For GeC (zinc blende), the aim is to locate the biaxial strain in the (001) plane at which the density equals 5.76 g/cm³ within 0.02 g/cm³. The runs below were done with PBEsol in VASP. Calculations for this entry are available only at -2, -1, 0, +1 and +2 %.

The opening run is made at 0 % and comes out at 5.91 g/cm³. Given that stretching a crystal usually lowers its density, a result that is too high calls for a move toward +1 %. The run there gives 5.84 g/cm³. By a linear estimate from the last two runs, the target should lie near +2.1 %. Using the closest available setting, +2 %, gives 5.77 g/cm³. This meets the target of 5.76 g/cm³ within the tolerance, and the search is complete.